For BaSrZr2O6 (P4/mmm), which biaxial strain in the (110) plane brings the volume per atom to 14.141 Å³, within 0.020 Å³? We calculate it with rigid-ion Morse, using LAMMPS 22 Jul 2025. Any run has to use one of -2.4, -1.6, -0.8 and 0 %. Settings in between are not available.

Run one, at 0 %: 14.577 Å³. The current value is too high, and stretching a crystal usually gives it more volume. So the next run uses -0.8 %. The result is 14.432 Å³. A linear estimate through the last two runs points to about -2.41 %. We run the nearest setting, -2.4 %, and obtain 14.144 Å³. That is inside the tolerance. No further runs are needed.